This section looks for one among 13 crystals that contain aluminium with a band gap of 1.189 eV, within 0.050 eV. Candidates are calculated one at a time with r2SCAN in VASP. Earlier calculations give the mean nearest-neighbour distance for every candidate. They are listed below.

| candidate | mean nearest-neighbour distance (Å) |
|---|---|
| Al2Ga3InSb4As2 (C2) | 2.717 |
| Al4Sb3As (Amm2) | 2.577 |
| ScAlIn2N4 (I-4m2) | 2.145 |
| Al3In3WO12 (R3) | 1.915 |
| YScAl2N4 (Pmmm) | 2.184 |
| BeAl (WC type) | 2.549 |
| Al5Ga3Sb3As5 (Cm) | 2.504 |
| Al2In3Sb5 (Imm2) | 2.733 |
| YAl2In2N5 (I-4m2) | 2.033 |
| TiAl3 (Cmmm) | 2.733 |
| AlBAs2 (I2_12_12_1) | 2.203 |
| Al7Sb2As2P3 (R3m) | 2.437 |
| TiNbAl2Ru4 (R-3m) | 2.624 |

Among crystals that contain aluminium, the mean nearest-neighbour distance and the band gap mostly move in opposite directions. So a larger mean nearest-neighbour distance points to a smaller band gap. This guides the next choice. The search begins with ScAlIn2N4, which gives 1.312 eV. This is too high. So the next candidate should have a larger mean nearest-neighbour distance. It is YScAl2N4, with a mean nearest-neighbour distance of 2.184 Å. It gives 1.234 eV. This is the crystal that was looked for. The search ends here.